**Which of the crystals of space group Cm has the wanted minimum direct gap?**

The goal is a minimum direct gap of 1.3 eV, within 0.1 eV. The candidates are 14 crystals of space group Cm. We calculate them one after the other with PBEsol, using VASP 6.6.1.

We already know the mean atomic mass of all candidates. The table gives it.

| candidate | mean atomic mass (u) |
|---|---|
| Al3InSn2O8 | 40.08 |
| AlSbP2 | 52.67 |
| Al2GaB3N6 | 20.01 |
| YAl2GaO6 | 30.86 |
| Cd4Se3S | 89.83 |
| Al2InP3 | 43.62 |
| La2TaSbO8 | 59.04 |
| MgZn3Te4 | 91.36 |
| Zn3HgS4 | 65.62 |
| Ga5SbAs3P | 72.61 |
| Sc2AlBN4 | 22.97 |
| Sc2AsN | 44.71 |
| ScGaBN3 | 27.92 |
| Mg3CdTe4 | 86.97 |

We use a trend from earlier results. In crystals of space group Cm, a higher mean atomic mass usually comes with a smaller minimum direct gap.

We start with Al2GaB3N6. Its minimum direct gap comes out as 4.1 eV. The result is too high. Next comes a crystal with a higher mean atomic mass. We take Mg3CdTe4 (86.97 u) and get 1.8 eV. Too high. We move to a higher mean atomic mass and choose MgZn3Te4, whose mean atomic mass is 91.36 u. The result is 1.3 eV. This matches the target of 1.3 eV. The search ends here.